The question addressed here is which of 12 point defects in crystals that contain titanium reaches a defect formation energy of 5.78 eV, allowing a deviation of 0.60 eV. Candidates were calculated singly with PBEsol in the unnamed plane-wave code.

The following table lists the outward shift of the neighbours of each candidate, taken from earlier calculations.

```json
[
  {"candidate": "Ti6AlInC2", "crystal structure": "P4/mmm", "defect": "Ti vacancy (site 2 of 3), cell of 29 atoms", "mean outward shift of neighbours (Å)": -0.034},
  {"candidate": "MgTiO3", "crystal structure": "C2/m", "defect": "O vacancy (4-fold site), cell of 29 atoms", "mean outward shift of neighbours (Å)": 0.049},
  {"candidate": "Ti3Co3SiGe2", "crystal structure": "P-6", "defect": "Ge vacancy (next to 3 Co and 6 Ti), cell of 26 atoms", "mean outward shift of neighbours (Å)": -0.149},
  {"candidate": "Hf4TiC2N3", "crystal structure": "R3m", "defect": "Ti-on-Hf antisite (site 1 of 4), cell of 30 atoms", "mean outward shift of neighbours (Å)": -0.049},
  {"candidate": "ZrTiNbN3", "crystal structure": "Imm2", "defect": "Ti-on-Zr antisite, cell of 30 atoms", "mean outward shift of neighbours (Å)": -0.060},
  {"candidate": "MgTiCo6C2", "crystal structure": "P4/mmm", "defect": "Ti-on-Mg antisite, cell of 40 atoms", "mean outward shift of neighbours (Å)": -0.098},
  {"candidate": "TiVO4", "crystal structure": "Pc", "defect": "V vacancy, cell of 35 atoms", "mean outward shift of neighbours (Å)": 0.157},
  {"candidate": "BaSr2Ti3O9", "crystal structure": "P-3m1", "defect": "Ti vacancy (site 1 of 2), cell of 29 atoms", "mean outward shift of neighbours (Å)": 0.128},
  {"candidate": "SrTiO3", "crystal structure": "I4/mcm", "defect": "Ti vacancy, cell of 39 atoms", "mean outward shift of neighbours (Å)": 0.092},
  {"candidate": "TiSiN2O", "crystal structure": "Cc", "defect": "Ti vacancy, cell of 39 atoms", "mean outward shift of neighbours (Å)": 0.224},
  {"candidate": "TiZnO3", "crystal structure": "R-3", "defect": "Zn vacancy, cell of 39 atoms", "mean outward shift of neighbours (Å)": 0.116},
  {"candidate": "TiTa4Al18W", "crystal structure": "Cmmm", "defect": "Al vacancy (next to 8 Al, 2 Ta, 1 Ti and 1 W), cell of 47 atoms", "mean outward shift of neighbours (Å)": -0.058}
]
```

For point defects in crystals that contain titanium, earlier results indicate that the defect formation energy is mostly higher where the outward shift of the neighbours is larger. The choice of candidates follows this tendency.

The search begins with the Ti vacancy in SrTiO3, which gives 15.27 eV. To lower the result, a candidate with a smaller outward shift of the neighbours is needed. The Ti-on-Zr antisite in ZrTiNbN3, at -0.060 Å, gives -0.01 eV. Linear estimate from the last two results: an outward shift of the neighbours of about -0.002 Å. The closest remaining candidate is the Ti vacancy in Ti6AlInC2, at -0.034 Å. It gives 3.20 eV. To raise the result, a candidate with a larger outward shift of the neighbours is needed. The O vacancy in MgTiO3, at 0.049 Å, gives 5.67 eV. Since the value is within the tolerance, this crystal is identified as the one sought, and no further candidates need to be examined.